# Search over pressure for a target density in Sr3ZrHfTiO9 (Amm2)

We run UPET 0.3.1 with PET-OMat-S at several values of the pressure until the density of Sr3ZrHfTiO9 (Amm2) lies within 0.1 g/cm³ of 6.3 g/cm³. We restrict the calculations to the settings 0, 3, 6 and 12 GPa, since the setup admits no others.

We begin with a run at 0 GPa. It gives 5.9 g/cm³. The current value is too low. Since pressure raises the density, the search moves to 6 GPa, which gives 6.1 g/cm³. The last two runs define a line that meets the target at roughly 12.0 GPa. We take the nearest setting, 12 GPa, and get 6.3 g/cm³. The result meets the target of 6.3 g/cm³ within the tolerance, so the search stops here.